# Candidate crystals that contain aluminium for a prescribed maximum zone-centre phonon frequency without LO shift

Out of 12 crystals that contain aluminium, one is sought whose maximum zone-centre phonon frequency without LO shift equals 280.4 cm⁻¹ within 20.0 cm⁻¹. The maximum zone-centre phonon frequency without LO shift is computed candidate by candidate with PET-OMat-S in UPET 0.3.1.

Previous calculations have determined the mean nearest-neighbour distance of all candidates. The table gives these results.

| candidate | structure | mean nearest-neighbour distance (Å) |
|---|---|---|
| AlCuW2O8 | C2/c | 1.90 |
| Al4Ni3Cu | P4/mmm | 2.51 |
| Al2SnPbO6 | P4/mmm | 2.02 |
| ScAlGa2N4 | R3m | 2.12 |
| AlIn4P5 | R3m | 2.51 |
| AlHgSbS | R3m | 2.48 |
| Al2GaIn2P5 | Imm2 | 2.42 |
| AlGa2Bi3 | P6_3mc | 2.80 |
| Al2Ru | I4/mmm | 2.61 |
| Al2B2SbN3 | P3m1 | 1.75 |
| AlRu | WC type | 2.56 |
| HfAlCu | half-Heusler | 2.59 |

Among crystals that contain aluminium, a larger mean nearest-neighbour distance mostly goes with a smaller value of the maximum zone-centre phonon frequency without LO shift, according to earlier results. The search uses this relation. The first candidate is Al2Ru. Its maximum zone-centre phonon frequency without LO shift comes out as 433.4 cm⁻¹. Since the result is too high, a candidate with a larger mean nearest-neighbour distance is chosen. AlGa2Bi3 has a mean nearest-neighbour distance of 2.80 Å and gives 265.8 cm⁻¹. This crystal meets the target of 280.4 cm⁻¹ within the tolerance. Two runs were needed in total.